We search for the strain along [0001] under uniaxial stress that brings the minimum direct gap of BiTeCl (P6_3mc) to 0.754 eV, allowing 0.006 eV, using r2SCAN+SOC in VASP 6.6.1. Structures used here come from earlier relaxations with r2SCAN+D3(BJ). The setting can take the values -0.75, 0, +0.75 and +1.5 %, and runs at intermediate settings are not possible.

Starting from +1.5 %, the calculation returns 0.825 eV. Run one was made at the edge of the available settings. Its value was too high, which leaves settings on one side only. Setting +0.75 % comes next and gives 0.795 eV. From the last two runs, a linear estimate gives -0.28 %. At 0 %, the closest available setting, the result is 0.765 eV. Right direction, not far enough: we move on to -0.75 % and obtain 0.734 eV. Neither -0.75 % nor 0 % meets the tolerance, although the target of 0.754 eV lies between their results and the two settings are neighbours. The closest result is 0.765 eV, from 0 %. Drawing a straight line between both results gives about -0.27 % for the target.

All runs so far are collected below in the order they were carried out.

```
strain (%),minimum direct gap (eV)
1.5,0.825
0.75,0.795
0,0.765
-0.75,0.734
```